Setting the pressure to reach a wanted volume per atom for ZnAlGaS4 (I-4)

Here is a search problem. For ZnAlGaS4 (I-4), at which pressure does the volume per atom come to 19.1 Å³ within 0.1 Å³? The runs use LDA in GPAW. For this exercise, a calculation can be done at 0, 0.5, 1 and 2 GPa, but not in between or beyond these values.

At 0 GPa, the first calculation gives 19.7 Å³. The value so far is too high. Since pressure lowers the volume per atom, the next setting should be 0.5 GPa. It gives 19.6 Å³. That step helped but fell short. Going on to 2 GPa gives 19.1 Å³. This meets the target of 19.1 Å³ within the tolerance, which took three runs in all.

The runs described above are summarised below, from first to last.

| pressure (GPa) | volume per atom (Å³) |
|---|---|
| 0 | 19.7 |
| 0.5 | 19.6 |
| 2 | 19.1 |